This section traces a search for the biaxial strain in the (001) plane at which the volume per atom of MnFeNi3Pd3 (P4mm) equals 12.394 Å³, within 0.010 Å³, based on PBEsol calculations performed in Quantum ESPRESSO. No settings other than -1.5, -1, -0.5 and 0 % were considered in the runs.

The first run, at 0 %, gives 12.523 Å³. The current value is too high, and the physics offers a clear guide here: stretching a crystal usually gives it more volume. Following this, the search turns to −0.5 %, where the value is 12.474 Å³. A straight line through the last two runs reaches the target at about −1.32 %. The nearest available setting is −1.5 %, which gives 12.376 Å³. The runs at −1.5 % and −0.5 % enclose the target. A calculation at −1 %, between them, gives 12.424 Å³. The settings −1.5 % and −1 % are neighbours in the available range, and the target of 12.394 Å³ lies between their results, yet neither result falls within the tolerance. The closest is −1.5 %, with 12.376 Å³. A straight line between the two results would reach the target at about −1.31 %.